Using PBEsol in Quantum ESPRESSO, we look through 12 crystals that contain iron one by one for a formation energy of −0.15 eV/atom, within 0.02 eV/atom. The table below gives the mean atomic mass of each candidate, which is already known.

```
candidate,structure,mean atomic mass (u)
FeSeS,P2_12_12,55.63
Fe3CoB4,Pm,33.71
LiZnFe2As2,Pmma,55.64
FePt,R-3m,125.46
FeCo2WP2,Pmn2_1,69.92
Fe2Pd,I4/mmm,72.70
AlFePdRh,Pmmm,73.04
MnFeNi3Ir3,P-4m2,107.94
MnFeGe,P6_3/mmc,61.14
Fe2TeSe,Pmmn,79.57
Na2CdFeAs2,P-4m2,60.68
MnFeP,P4/nmm,47.25
```

Among crystals that contain iron, a higher mean atomic mass has mostly gone with a higher formation energy in earlier results. We use this to choose the next candidate.

For FePt, the first candidate, the calculated formation energy is −0.11 eV/atom. The result is too high. Choosing a lower mean atomic mass, we take MnFeNi3Ir3, whose mean atomic mass is 107.94 u, and get −0.08 eV/atom. For MnFeNi3Ir3, the result moves away from the target, which the rule of thumb did not lead us to expect. Other factors besides the mean atomic mass must play a part, so the search goes on. Since the value is too high, a crystal with a lower mean atomic mass comes next. That is Fe2TeSe, at 79.57 u, and it yields −0.02 eV/atom. With Fe2TeSe, the result moves further from the target rather than closer, so the mean atomic mass alone cannot guide the search. We keep going. Since the value is too high, a crystal with a lower mean atomic mass comes next. That is Na2CdFeAs2, at 60.68 u, and it yields −0.15 eV/atom. That matches the target of −0.15 eV/atom, and the search stops after four runs.